## Lattice parameter c of Si3Ge (P3m1) as a function of pressure

We asked at which pressure the lattice parameter c of Si3Ge (P3m1) reaches 19.04 Å, to within 0.02 Å, and answered this with PBEsol calculations in GPAW 26.7.0. The setting can take only the values 0, 2, 4 and 8 GPa, and no other values were available for the calculations.

The search begins at 0 GPa, with a result of 19.19 Å.

Our value is too high. We know that pressure usually shortens the lattice parameters, so the next setting to try is 2 GPa, and it yields 19.05 Å.

The result falls within the tolerance, which completes the search after two runs.